Finding the biaxial strain in the (111) plane that gives Ti3AlN (Pm-3m) a target mean nearest-neighbour distance

The aim was a mean nearest-neighbour distance of 2.2422 Å for Ti3AlN (Pm-3m), to within 0.0020 Å, by adjusting the biaxial strain in the (111) plane. The calculations used r2SCAN in GPAW. It should be said that the calculations are restricted to -3, -1.5, 0, +1.5 and +3 %.

At 0 %, the calculation gives 2.2290 Å.

At this point the result is too low. It is known that stretching a crystal usually moves its atoms apart, so the search moves to +1.5 %. This gives 2.2320 Å.

Going further in the same direction, at +3 %, the result was 2.2408 Å.

This meets the target within the tolerance. The search is complete after three runs.

All of the runs discussed so far are collected in the following table, in the sequence in which they were performed.

\begin{tabular}{lr}
\hline
strain (\%) & mean nearest-neighbour distance (Å) \\
\hline
0 & 2.2290 \\
1.5 & 2.2320 \\
3 & 2.2408 \\
\hline
\end{tabular}